# Finding the biaxial strain in the (001) plane that gives Hf3CoNiSi3 (Amm2) a chosen mean nearest-neighbour distance

The mean nearest-neighbour distance of Hf3CoNiSi3 (Amm2) is to be brought to 2.4352 Å, within 0.0020 Å, by a suitable choice of biaxial strain in the (001) plane. The calculations use PBE in VASP 6.6.1. Only the settings -1.6, -0.8, 0, +0.8 and +1.6 % are available for runs.

The search starts at 0 %, with a result of 2.4537 Å. It is known that stretching a crystal usually moves its atoms apart. As the value obtained so far is too high, the search moves to -0.8 %, and the result there is 2.4446 Å. Following a straight line through the last two runs, the target lies near -1.63 %. The next run uses -1.6 %, the nearest setting, and gives 2.4358 Å. This is close enough to the target to fall within the tolerance, and the search finishes with three runs.